**Tuning the volume per atom of ZnCdTe2 (P3m1) by strain along [11-20] under uniaxial stress**

At which strain along [11-20] under uniaxial stress does the volume per atom of ZnCdTe2 (P3m1) reach 33.110 Å³, within 0.020 Å³? Calculations with MACE-MPA-0 in MACE answer this. Calculations can be done at -3, -2, -1 and 0 % and at no other setting.

The first value, obtained at 0 %, is 33.239 Å³.

It is known that stretching a crystal usually gives it more volume. With the current value too high, the search continues at -1 %, which yields 33.114 Å³. The result lies close enough to 33.110 Å³, so the search stops after two runs.